Screening crystals that contain antimony by band gap

The question is which of 11 crystals that contain antimony has a band gap of 0.84 eV, within 0.03 eV. We calculate the band gap one candidate at a time, with PBE in Elk. The structures used here were not relaxed with the same method. They had been relaxed earlier with LDA. For every candidate we already have the mean atomic mass, and the table gives it.

<table>
<tr><th>candidate</th><th>mean atomic mass (u)</th></tr>
<tr><td>CuSbI4 (P2/m)</td><td>115</td></tr>
<tr><td>GaInSbAs (P3m1)</td><td>95</td></tr>
<tr><td>In2SbP (P3m1)</td><td>96</td></tr>
<tr><td>Al2SbAs (R3m)</td><td>63</td></tr>
<tr><td>InSb (wurtzite)</td><td>118</td></tr>
<tr><td>AlGaSbAs (P3m1)</td><td>73</td></tr>
<tr><td>CuSbCl4 (P2/m)</td><td>55</td></tr>
<tr><td>Al6SbAs5 (P3m1)</td><td>55</td></tr>
<tr><td>GaBSbAs (P3m1)</td><td>69</td></tr>
<tr><td>CuSbBr4 (P2/m)</td><td>84</td></tr>
<tr><td>LiZnSb (P6_3mc)</td><td>65</td></tr>
</table>

For crystals that contain antimony, earlier results suggest that where the mean atomic mass is higher, the band gap is mostly smaller. That points us toward the next candidate.

1. For AlGaSbAs, the first candidate, the band gap is 0.38 eV.
2. Since the value is too low, we pick a candidate with a lower mean atomic mass. That is CuSbCl4, at 55 u, which yields 0.83 eV.

With this crystal the target of 0.84 eV is met, and the search ends after two runs.